Selecting from crystals that contain cerium by formation energy

Goal: a formation energy of -0.6859 eV/atom (tolerance 0.1000 eV/atom) among 9 crystals that contain cerium. Method: r2SCAN in VASP 6.6.1, one candidate per run.

I list the candidates with their mean atomic mass, which was available before the search.

```
candidate,structure,mean atomic mass (u)
Ce3HfO8,P4/mmm,60.57
CePdSn,half-Heusler,121.75
Ce2ZrO6,P-3m1,51.94
Ce3ZrO8,P4/mmm,53.30
CeIr5,P6/mmm,183.54
CeGaO3,cubic perovskite,51.57
CeZr3,Cu3Au type,103.45
CeN,rock salt,77.06
CeO2,fluorite,57.37
```

To choose among the candidates, I rely on earlier results for crystals that contain cerium, which show that those with a higher mean atomic mass mostly have a higher formation energy.

I began with CeGaO3, whose formation energy I calculated as -2.8934 eV/atom.

The result is below the target. Next came CePdSn, with a higher mean atomic mass of 121.75 u, which gave -0.8454 eV/atom.

Since the value falls short of the target, I took CeIr5, whose mean atomic mass is higher at 183.54 u. The result was -0.3906 eV/atom.

The search closes without a match. Judging by the guiding rule and what I have computed so far, the mean atomic mass of the wanted crystal should be between 121.75 u and 183.54 u. Among the candidates I have not yet tried, none lies in this window. The nearest value I obtained was CePdSn's, at -0.8454 eV/atom.